# Setting the in-plane stress of ZnS (P6_3mc) by adjusting the biaxial strain in the (11-20) plane

Here I determine the biaxial strain in the (11-20) plane at which ZnS (P6_3mc) reaches an in-plane stress of 1.63 GPa, within 0.30 GPa, by calculation with r2SCAN in VASP. Runs are only possible at -2.4, -1.2, +1.2 and +2.4 %.

A first run at -2.4 % yields -3.29 GPa. So far the value is too low. From physics, more stretching needs more tensile stress. I therefore continue with -1.2 %, and the result is -1.71 GPa. A straight line through the last two runs reaches the target at about +1.3 %. The nearest available setting is +1.2 %, which gives 1.71 GPa. This satisfies the tolerance, so no further run is needed.

Here is the full list of runs, kept in the order I ran them.

| strain (%) | in-plane stress (GPa) |
|---|---|
| -2.4 | -3.29 |
| -1.2 | -1.71 |
| 1.2 | 1.71 |